Using SevenNet 0.13.0 and SevenNet-l3i5, the maximum zone-centre phonon frequency without LO shift of 8 crystals of three elements is calculated candidate by candidate until one reaches 276 cm⁻¹ within 20 cm⁻¹. For every candidate, the mean atomic mass is known in advance:

```json
[
  {"candidate": "BaTiSe3", "structure": "Amm2", "mean atomic mass (u)": 84.42},
  {"candidate": "SrTiN2", "structure": "P-6m2", "mean atomic mass (u)": 40.88},
  {"candidate": "ScTiO3", "structure": "R-3c", "mean atomic mass (u)": 28.16},
  {"candidate": "NbAlO4", "structure": "P2_12_12", "mean atomic mass (u)": 30.65},
  {"candidate": "HfVO4", "structure": "P-4m2", "mean atomic mass (u)": 48.90},
  {"candidate": "CoWSi", "structure": "half-Heusler", "mean atomic mass (u)": 90.29},
  {"candidate": "NbFeSb", "structure": "half-Heusler", "mean atomic mass (u)": 90.17},
  {"candidate": "Zn5Cd3S8", "structure": "P3m1", "mean atomic mass (u)": 57.54}
]
```

Among crystals of three elements, earlier results show that the maximum zone-centre phonon frequency without LO shift is mostly lower where the mean atomic mass is higher. This rule guides the search.

A first calculation on SrTiN2 returns 609 cm⁻¹.

To bring the result down, the search picks a crystal with a higher mean atomic mass: BaTiSe3 (84.42 u). It gives 240 cm⁻¹.

As the value falls short of the target, the next candidate should have a lower mean atomic mass. This is Zn5Cd3S8, at 57.54 u, which gives 314 cm⁻¹.

In this exercise the search finds no crystal. The results so far, read with the guiding rule, narrow the mean atomic mass of the wanted crystal to the range from 57.54 u to 84.42 u. No untried candidate has a value in that range. The best result, 240 cm⁻¹, belongs to BaTiSe3.